For Si2GeC (P-4m2) I wanted the biaxial strain in the (001) plane at which the density of states near the Fermi level reaches 0.191 states/eV per atom, within 0.006 states/eV per atom. I searched for it with LDA (VWN) calculations in FLEUR. The structures used here had already been relaxed with PBE. Runs can be done at -2, -1, 0, +1 and +2 % and at no other setting.

I started at 0 %, which gave 0.209 states/eV per atom.

The value is too high, and one run alone does not show the direction. A second run at +1 % gave 0.178 states/eV per atom.

No setting met the tolerance. The target of 0.191 states/eV per atom lies between the results for 0 % and +1 %, which are neighbouring settings, but neither result is close enough. The closer of the two is +1 %, at 0.178 states/eV per atom. A straight line between the two results reaches the target at about +0.6 %.